For MoSiGe (I4mm), the biaxial strain in the (001) plane is varied until the calculated density equals 8.049 g/cm³ within 0.040 g/cm³. All runs use LDA in VASP. Only the following settings can be evaluated: -3, -1.5, 0, +1.5 and +3 %.

At +3 %, the initial run gives 7.485 g/cm³. The value so far is too low. Since stretching a crystal usually lowers its density, the next run uses 0 %, which gives 7.851 g/cm³. A linear estimate from the last two runs places the target near −1.6 %. The run is therefore made at −1.5 %, the closest available setting, and gives 8.035 g/cm³. The result is close enough to the target, and the search stops after three runs.